Setting the shear strain between [001] and [110] for a given mean nearest-neighbour distance of Tl (fcc)

For Tl (fcc), the shear strain between [001] and [110] is to be found at which the mean nearest-neighbour distance comes to 3.3866 Å, with a tolerance of 0.0030 Å. The runs are done with PBEsol in VASP 6.6.1. Runs may be carried out at 0, +1.5, +3 and +4.5 %, and at no other settings.

The first run is made at 0 %, and 3.4230 Å is obtained. Too high a value was returned by the first run, made at an extreme setting. This left settings on a single side, of which +1.5 % was taken next. It gave 3.4049 Å. The linear estimate from the last two runs is about +3.0 %. At +3 %, the closest setting available, 3.3868 Å is obtained. The target of 3.3866 Å is reached within the tolerance. No further settings were tried.